This search looks for the pressure at which the minimum direct gap of AlCuF4 (P-43m) equals 0.615 eV within 0.007 eV. Each run is an LDA calculation in CP2K. The available settings are 0, 2, 4 and 6 GPa. I cannot run the calculation at any other value.

My first run is at 2 GPa and gives 0.571 eV. Since the result is too low and one point does not show the direction, I add a run at 0 GPa. It yields 0.527 eV. A linear estimate from the last two runs puts the target near 4.0 GPa, so I run at 4 GPa, the closest setting available. It gives 0.616 eV. With that, the target is met and no further runs are needed.